The search covers 15 crystals of three elements, looking for an effective electron mass of 0.651 mₑ with a tolerance of 0.090 mₑ. Each candidate is calculated separately with PW91 in GPAW 26.7.0. The following table collects the band gap of each candidate from earlier calculations.

```
candidate,band gap (eV)
Ga4As3P (P3m1),0.37
AlIn2N3 (I-4m2),0.44
Al3SbAs2 (I-4m2),1.11
SnSiO4 (I-4),3.26
Al4As3P (Amm2),1.35
GaBP2 (P3m1),0.34
Al2SbAs (Pmn2_1),0.97
TiSiO4 (F-43m),4.02
Mg3AsP (Cmme),0.55
Ga3As2P (I-4m2),0.51
BaSrF4 (R-3m),6.60
BaLiF3 (cubic perovskite),6.64
NaTaO3 (R-3),4.64
HfSiO4 (Cmmm),1.80
GaAlN2 (R3m),2.47
```

For crystals of three elements, earlier results link a larger band gap with a larger effective electron mass in most cases, which indicates where to look next.

1. Mg3AsP comes first and gives 0.295 mₑ.
2. With the result below the target, the search moves to a larger band gap and takes Al4As3P (1.35 eV), which gives 0.311 mₑ.
3. The value is too low, which points to a larger band gap. The next candidate, HfSiO4 at 1.80 eV, gives 0.516 mₑ.
4. Following a straight line through the two latest results, the target lies at a band gap near 2.10 eV, so GaAlN2 (2.47 eV), the nearest remaining candidate, is tried and gives 0.212 mₑ.
5. With GaAlN2, the result moved the wrong way, a sign that the band gap does not determine everything. The search proceeds nonetheless. The next candidate, SnSiO4, has a larger band gap of 3.26 eV, chosen because the last result was too low. Its result is 0.620 mₑ.

This is the crystal that matches 0.651 mₑ, found after five runs.